There are 14 crystals of space group Cm to choose from, and the one wanted has a band gap of 1.59 eV, to within 0.08 eV. Its band gap is found by calculations with HSE06@PBE in GPAW, done for one candidate after another. A separate method, PBEsol, was used to relax the crystal structures before these calculations were made.

The following table gives the mean atomic mass of all candidates, which is known beforehand.

```
candidate,mean atomic mass (u)
Al3In3As5P,69.2
HfSi3Ge2N8,37.1
Cd4SeS3,78.1
Al2BAsN4,24.5
Mg3Zn2HgO6,41.7
Mg2Sn2SeS3,57.6
AlGa6InN8,42.0
Mg6ZnCdO8,28.2
Al4Ga2Sb3As3,69.8
KYHg2Cl8,67.7
Zn2Cd3S5,62.8
AlGa4As4P,63.7
Al2GaSb3,81.5
Al2GaSb2As,73.7
```

For crystals of space group Cm, previous calculations suggest that a higher mean atomic mass usually goes together with a smaller value of the band gap. The search made use of this trend.

The search starts with AlGa4As4P, which gives 1.81 eV.

Since the result is above the target, a crystal with a higher mean atomic mass is chosen next. This is Al3In3As5P, whose mean atomic mass is 69.2 u, and it gives 1.51 eV.

This result is close enough to the target of 1.59 eV, so the search ends with this crystal after two runs.